To find the biaxial strain in the (010) plane that brings the volume per atom of CrPdO2 (C2/m) to 11.185 Å³, within a tolerance of 0.010 Å³, a sequence of PBE calculations was run with VASP. In practice this question can only be addressed at -2.25, -1.5, -0.75 and 0 %, since these are the only settings at which runs are possible.

At 0 %, the initial calculation yields 11.373 Å³. The result so far was too high, and since stretching a crystal usually gives it more volume, the next run used −0.75 %, which gave 11.275 Å³. Drawing a straight line through the last two points suggests roughly −1.44 %, so the run is made at the nearest setting, −1.5 %, which yields 11.181 Å³. Since this meets the target of 11.185 Å³ within the tolerance, the search ended here, having required three runs in all.

Taken together, these calculations are summarized below in the order in which they were made.

```
strain (%)  volume per atom (Å³)
0                         11.373
−0.75                     11.275
−1.5                      11.181
```